At which share of Si replaced by Ge does the lattice parameter a of CoSi (P2_13) reach 4.582 Å, within 0.010 Å? This was determined by SevenNet-l3i5+D3(BJ) calculations in SevenNet. Only the following settings can be computed: 0, 25, 50, 75 and 100 %.

The first run, at 25 %, gives 4.436 Å.

The value is too low. To establish which way to move, a further run is made at 0 %, with the result 4.380 Å.

A straight line through the last two runs reaches the target at about 90 %. The nearest available setting, 100 %, gives 4.584 Å.

This agrees with the target of 4.582 Å within the tolerance, and the search ends after three runs.